Searching among crystals of space group P4/mbm for a crystal with a target density

The task is to find, among 12 crystals of space group P4/mbm, one with a density of 3.3 g/cm³ ± 0.1 g/cm³. Candidates are calculated one after another with PBE in VASP.

As a guide, the mean atomic mass of each candidate, already known, is listed in the following table.

| candidate | mean atomic mass (u) |
|---|---|
| BiP2 | 90 |
| Be2Br3 | 52 |
| Zr3S2 | 68 |
| Al2B2As | 30 |
| CaLiF3 | 21 |
| Si3Br2 | 49 |
| BiSb2O2 | 97 |
| As | 75 |
| Ge2Sb2Se | 94 |
| KSiSe3 | 61 |
| B3P2 | 19 |
| Ge | 73 |

The choice of candidates is guided by a trend seen in earlier results for crystals of space group P4/mbm: where the mean atomic mass is higher, the density is mostly higher as well. Starting with B3P2, the calculated density is 2.7 g/cm³. The value is too low, so the search turns to a higher mean atomic mass: Al2B2As, at 30 u, gives 3.3 g/cm³. That is within the tolerance, so this is the crystal the search was meant to find.